# Li2AlGaGe2 (R3m): adjusting shear strain between [11-20] and [0001] to reach a wanted minimum direct gap

The question is at which shear strain between [11-20] and [0001] the minimum direct gap of Li2AlGaGe2 (R3m) reaches 0.49 eV, to within 0.01 eV. We answer it by calculation with mBJ in VASP. The crystal structures were relaxed beforehand with PBE. The calculations are limited to a fixed set of settings, namely 0, +1.8, +3.6 and +5.4 %, and no values in between are available.

The first calculation is done at +3.6 %. It gives 0.41 eV. That is too low, and from one run we cannot tell which way to go. So we try +1.8 % as well, which gives 0.45 eV. If we draw a straight line through the last two points, it meets the target near 0.0 %. We take 0 %, the closest setting we have, and obtain 0.49 eV. This meets the target: at 0 % the value is 0.49 eV, after three runs in all.